This entry searches for the strain along [111] under uniaxial stress at which the minimum direct gap of HfTiPb2O6 (Fm-3m) is 2.40 eV, allowing 0.01 eV. PBEsol calculations in VASP supply the values. For reference, the settings that can be run are 0, +1.5, +3 and +4.5 %. Values in between cannot be computed directly.

The run at 0 % comes out at 2.47 eV. The value from the first run, taken at an end of the range, was too high. The settings left to try all lie on the same side of it. Of these, +1.5 % is next, with a result of 2.45 eV. A linear estimate from the last two points puts the target near +5.3 %. I run at +4.5 %, the closest setting, and get 2.33 eV. A straight line through the last two runs reaches the target at about +2.8 %. The nearest available setting is +3 %, which gives 2.40 eV. With this result inside the tolerance, the search is complete after four runs.